Which of 13 crystals of space group C2 has a band gap of 4.59 eV, within 0.20 eV? To find out, the band gap is calculated with r2SCAN in VASP, one candidate at a time. The structures themselves were not optimized in this step but had already been relaxed with PBE.

The following table gives the known mean atomic mass for every candidate.

| candidate | mean atomic mass (u) |
|---|---|
| Li2TaNbO6 | 38.37 |
| Ta2WSi4Ge2 | 89.26 |
| LaTa2AlO8 | 54.65 |
| Sc2Ta2Al3GaSi4 | 59.57 |
| Zr2HfTiN4 | 58.10 |
| Ti4Si7Ge | 38.39 |
| CdSi2PbO7 | 44.34 |
| LuScSi2O7 | 35.28 |
| TiSi2O6 | 22.23 |
| Si3SnS8 | 38.29 |
| TaNbP2 | 83.95 |
| Mg10GeBi | 43.72 |
| Al2Ga3In3P8 | 53.46 |

For crystals of space group C2, previous calculations show that those with a higher mean atomic mass usually have a smaller band gap, and the search makes use of this trend.

1. The first candidate is Al2Ga3In3P8, and its band gap comes out at 1.81 eV.
2. The result falls short, which calls for a crystal with a lower mean atomic mass. The choice falls on TiSi2O6, at 22.23 u, and the calculation gives 4.56 eV.

With that, the target of 4.59 eV is met within the tolerance, and the search has found its crystal after two runs.